Our aim is a longitudinal speed of sound of 4.67 km/s for AlSb (zinc blende), within 0.02 km/s, by choosing the pressure. We find the right setting through PBEsol calculations done with VASP 6.6.1. Calculations can be run only at the settings 0, 2, 4 and 6 GPa.

A first run at 6 GPa gives a value of 5.02 km/s.

Too high at the first, end-of-range setting. That leaves settings on one side only. The next, 4 GPa, gives 4.92 km/s.

A linear estimate from the last two runs points to about -1.0 GPa. The nearest setting we can use is 0 GPa, and it gives 4.68 km/s.

This is within the tolerance, so the search ends here.

Let us collect the runs from this section in one table, keeping the order in which they were done.

```
pressure (GPa)  longitudinal speed of sound (km/s)
6                                             5.02
4                                             4.92
0                                             4.68
```